Which of 12 crystals that contain mercury has a volume per atom of 29.21 Å³, within 0.40 Å³? To find out, the volume per atom is calculated with LDA in GPAW 26.7.0 for one candidate at a time. Already available for all candidates is the mean atomic mass, listed in the following table.

```
candidate,structure,mean atomic mass (u)
Hg2TeS,P-4m2,140
ZnHg2S3,P3m1,94
Hg2TeSe,P-4m2,152
CdHgS2,P-4m2,94
Au2HgSiSe4,I-42m,117
ZnBeHgS3,P3m1,62
Zn2HgSeS2,P3m1,79
NiCu2Hg,P4/mmm,97
MgHgTeSe,R3m,108
Au2HgSiTe4,I-42m,142
Mg3HgS4,P-4m2,50
MgHgSe2,R3m,96
```

Previous results for crystals that contain mercury indicate that a higher mean atomic mass mostly comes with a larger volume per atom. Candidates are chosen with this in mind.

1. The first candidate is NiCu2Hg, whose volume per atom comes out at 12.72 Å³.
2. Being too low, the value points to a higher mean atomic mass. Accordingly, Hg2TeSe (152 u) is calculated next, giving 30.58 Å³.
3. According to a straight line through the two most recent results, the target corresponds to a mean atomic mass of about 148 u. Of the crystals not yet calculated, Au2HgSiTe4, with 142 u, lies nearest, and it gives 29.33 Å³.

Since this falls within the tolerance, the search is complete and this crystal is the answer.